Search among 9 crystals of space group P6/mmm for a bulk modulus of 63.18 GPa (tolerance 7.00 GPa). Each candidate run separately, PET-OMAD-S in UPET 0.3.1.

Earlier calculations give the following formation energy for the candidates.

```
candidate	formation energy (eV/atom)
TiNbB4	-0.973
HfTa3B8	-0.814
LaIn3Si2	0.022
Y3ZrB8	-0.737
ScBe5	-0.202
ScH2Cl	-1.040
BaLaSi4	-0.509
SrZn3Cu2	-0.174
CaMg10Cd	0.091
```

Earlier results for crystals of space group P6/mmm show that a higher formation energy mostly goes with a lower bulk modulus. This guides the choice of candidates here.

1. Began with ScH2Cl, which gives 73.88 GPa.
2. Too high, so the search moves to a higher formation energy. TiNbB4, with -0.973 eV/atom, gives 245.32 GPa.
3. Away from the target with TiNbB4, contrary to what formation energy suggested. Continuing the search. Since the result is above the target, the next candidate has a higher formation energy. The choice is SrZn3Cu2 (-0.174 eV/atom), which gives 75.03 GPa.
4. Above target, so higher formation energy next: LaIn3Si2, formation energy 0.022 eV/atom, gives 58.43 GPa.

Accepted as the crystal looked for. Total: four runs.